Here it is shown how one of 15 point defects in crystals that contain platinum can be found with a substitution energy within 0.08 eV of 1.34 eV. Each calculation is made with r2SCAN in the unnamed plane-wave code and covers a single candidate.

From earlier calculations, the change in volume per atom is already available for every candidate. These values are shown below.

| candidate | crystal structure | defect | change in volume (%) |
|---|---|---|---|
| CoNiPt2Si4 | Pm | Fe-doped, cell of 32 atoms | -0.24 |
| NbPt2Si3 | Pmc2_1 | Ta-doped, cell of 24 atoms | -0.11 |
| Al4CuPt3 | R3 | Cd-doped, cell of 32 atoms | 1.87 |
| Li2Ga4PtRh | R-3m | In-doped, +2% biaxial strain in the (0001) plane, cell of 32 atoms | 0.64 |
| Ni3Pt | Cu3Au type | Fe-doped, cell of 32 atoms | 0.32 |
| PtSe | P4_2/mmc | Sb-doped, cell of 32 atoms | 1.24 |
| AlPt3 | I4/mcm | Ga-doped, cell of 32 atoms | 0.21 |
| Ti2NiPtSi2 | Pmn2_1 | Pd-doped, cell of 24 atoms | -0.08 |
| Ag3Pt | Cu3Au type | Cd-doped, cell of 32 atoms | 0.31 |
| Pt2SiGe | Pm | Sb-doped, cell of 32 atoms | 1.87 |
| Pt2Bi2O7 | Fd-3m | Cr-doped, cell of 44 atoms | -1.01 |
| Al7AgPt5Ru2 | Cm | Ge-doped, cell of 45 atoms | 0.14 |
| Al4NiPtIrRu | Pmmm | Au-doped, cell of 32 atoms | 0.73 |
| ScPtSb | half-Heusler | Zr-doped, cell of 48 atoms | 0.20 |
| Pt5Rh | P4/mmm | Cu-doped, cell of 54 atoms | -0.41 |

In earlier results for point defects in crystals that contain platinum, crystals with a larger change in volume per atom mostly showed a higher substitution energy. Candidates are therefore picked with this trend in mind.

1. First, Cd-doped Ag3Pt is calculated, and a value of -0.74 eV is found.
2. This result is too low, so a crystal with a larger change in volume per atom is chosen next: Sb-doped PtSe, whose change in volume per atom is 1.24 %. It gives 1.23 eV.
3. A larger change in volume per atom should bring the value up, so Cd-doped Al4CuPt3 is chosen, with 1.87 %. Its result is 1.35 eV.

The crystal that was sought has thus been found.